Finding the pressure that brings W (bcc) to a chosen density

We look for the pressure that brings the density of W (bcc) to 19.00 g/cm³, within 0.06 g/cm³, using PBE calculations in VASP. We can compute the crystal only at 0, 5, 10 and 20 GPa.

The first run, at 0 GPa, gives 18.88 g/cm³.

The current value is too low. It is known that pressure raises the density, so the search shifts to 10 GPa and finds 19.47 g/cm³.

With 0 GPa and 10 GPa on either side of the target, we choose 5 GPa between them and obtain 19.18 g/cm³.

The target of 19.00 g/cm³ falls in the gap between neighbouring settings 0 GPa and 5 GPa, and both results miss it by more than the tolerance. The search therefore settles on the nearer one, 0 GPa, with 18.88 g/cm³, and notes that a straight line between the two results meets the target at about 2.0 GPa.